Problem: among 12 crystals of four elements, find one with a bulk modulus within 5.00 GPa of 67.78 GPa. Method: MACE-MPA-0+D3(BJ), in MACE, calculating one candidate after another. Earlier calculations give the formation energy of each candidate, listed in the table below.

```
candidate   structure  formation energy (eV/atom)
Sr2ZrPbO6       Fm-3m                     −2.6538
CdAgPO4          Cmcm                     −1.6998
HfSi2SnO8          P2                     −2.7076
YGaCO          P6_3mc                     −1.4443
Ca2MgHg3O6       C2/m                     −1.8565
Zn2GePb2O8       C2/m                     −1.2972
Cd8Te6SeS        Pmm2                     −0.4134
ScZnGaO4         Imma                     −2.5228
Ga2In2As3N         Pm                     −0.1177
In6SbAs4P          Cm                     −0.1606
PrSc3B4O12        R32                     −3.2442
SrHgPBr          Pmm2                     −0.9579
```

Earlier calculations on crystals of four elements show that the bulk modulus mostly decreases as the formation energy increases. This rule, which we apply only to crystals of four elements, guides the choice.

For the first candidate, Sr2ZrPbO6, we obtain a bulk modulus of 141.98 GPa. Too high. We therefore choose Zn2GePb2O8, whose formation energy is higher (−1.2972 eV/atom), and find 64.11 GPa. This crystal meets the requirement, and we stop here after two runs.